This search looked for an effective electron mass of 0.311 mₑ, within 0.030 mₑ, among 15 crystals that contain germanium. The effective electron mass was computed candidate by candidate with PBEsol in Quantum ESPRESSO.

The table below records the minimum direct gap of each candidate, taken from earlier calculations.

```json
[
  {"candidate": "Zr2GeSnO8 (Pmm2)", "minimum direct gap (eV)": 0.97},
  {"candidate": "GeSn2N4 (P2_1/m)", "minimum direct gap (eV)": 0.58},
  {"candidate": "ZrNiGe (half-Heusler)", "minimum direct gap (eV)": 1.00},
  {"candidate": "Mg4Zr2SiGeN8 (P1)", "minimum direct gap (eV)": 2.88},
  {"candidate": "Mg3ZnGe2O8 (R-3m)", "minimum direct gap (eV)": 2.37},
  {"candidate": "GeSn3O8 (Cmmm)", "minimum direct gap (eV)": 0.84},
  {"candidate": "La2MgGeO6 (P4/mmm)", "minimum direct gap (eV)": 2.97},
  {"candidate": "GeO2 (Pbca)", "minimum direct gap (eV)": 2.02},
  {"candidate": "Ti3GeO8 (P2)", "minimum direct gap (eV)": 2.51},
  {"candidate": "Hf2Ge3O10 (C2/m)", "minimum direct gap (eV)": 1.65},
  {"candidate": "ZrGeC2 (R3m)", "minimum direct gap (eV)": 1.11},
  {"candidate": "ZrGeO4 (P4/nbm)", "minimum direct gap (eV)": 3.65},
  {"candidate": "TiGe3O8 (P-43m)", "minimum direct gap (eV)": 1.17},
  {"candidate": "NbRhGe (half-Heusler)", "minimum direct gap (eV)": 0.98},
  {"candidate": "ZrGePb2N4 (Cm)", "minimum direct gap (eV)": 2.26}
]
```

The choice of candidates followed a trend seen in earlier results for crystals that contain germanium: where the minimum direct gap was larger, the effective electron mass was mostly larger as well.

The first candidate was TiGe3O8, with a calculated effective electron mass of 0.443 mₑ.

Since the value exceeded the target, Zr2GeSnO8 was chosen for its smaller minimum direct gap of 0.97 eV. Its result was 0.291 mₑ.

With this result inside the tolerance, the crystal was identified and no further candidates were examined. The search used two runs.